A search among crystals of space group Cmmm for a given mean nearest-neighbour distance

The goal is a mean nearest-neighbour distance of 2.668 Å, within 0.030 Å, among 10 crystals of space group Cmmm. The candidates are calculated one by one with PET-MAD-S 1.6 in UPET. The mean atomic mass is already known for every candidate and is listed below.

| candidate | mean atomic mass (u) |
|---|---|
| Ti2Nb2CN3 | 41.95 |
| ZrTaCo4Si4 | 62.02 |
| TaVSe5 | 89.54 |
| MgCdF4 | 35.45 |
| NbAsSe4 | 80.62 |
| W2MoS6O3 | 58.67 |
| PbBrCl | 107.52 |
| Ga7InN8 | 44.68 |
| Mg6Te5Se | 71.90 |
| AgW3 | 164.85 |

For crystals of space group Cmmm, earlier results suggest that the mean atomic mass and the mean nearest-neighbour distance mostly rise together, so those with a higher mean atomic mass tend to have a larger mean nearest-neighbour distance. This guides the choice. A first calculation for Mg6Te5Se gives a mean nearest-neighbour distance of 2.872 Å. Because the result is too high, we choose Ti2Nb2CN3 next, whose mean atomic mass of 41.95 u is lower. Its value is 2.145 Å. A straight line through the last two results puts the target at a mean atomic mass of about 63.50 u. Of the remaining candidates, ZrTaCo4Si4 comes nearest with 62.02 u, and it gives 2.340 Å. The search ends here without a match. Going by the results so far and the rule that guided the search, the crystal we are after should have a mean atomic mass between 62.02 u and 71.90 u, but none of the candidates we have not yet tried falls in that range. The closest result came from Mg6Te5Se, at 2.872 Å.